Minimum direct gap screening of crystals that contain zinc against a target value

Among 13 crystals that contain zinc, one is sought whose minimum direct gap equals 5.36 eV to within 0.10 eV. Calculations with HSE06 in VASP are made for a single candidate at a time. Note on method: the structures were relaxed with r2SCAN ahead of, and independently of, the calculations reported here. For each candidate, the mean atomic mass is available in advance, as follows.

| candidate | structure | mean atomic mass (u) |
|---|---|---|
| Cu2ZnSnS4 | I-4 | 55 |
| VZn2N3 | Cmc2_1 | 37 |
| MgZn3Se4 | P3m1 | 67 |
| LiZnAs | half-Heusler | 49 |
| Zn2SiSnSb4 | I-4 | 96 |
| MgZnS2 | I-42d | 38 |
| ZnCdSeS | Pmm2 | 72 |
| Mg3ZnO4 | Cmmm | 25 |
| Zn3CdSe2S2 | R3m | 66 |
| ZnCd2Te3 | Imm2 | 112 |
| Sr3ZnO4 | Cmmm | 49 |
| Mg2ZnCdSe4 | P3m1 | 68 |
| ZnSe | P6_3mc | 72 |

In earlier work on crystals that contain zinc, those with a higher mean atomic mass were mostly found to have a smaller minimum direct gap. Candidates are picked with this in mind.

1. Starting with Mg2ZnCdSe4 gives a minimum direct gap of 2.35 eV.
2. With the value below the target, a candidate with a lower mean atomic mass is needed, and VZn2N3 (37 u) gives 2.53 eV.
3. The result lies below the target. The next choice, Mg3ZnO4, has a lower mean atomic mass of 25 u and gives 5.34 eV.

That matches the target of 5.36 eV to within tolerance, so this crystal is the one sought, found after three runs.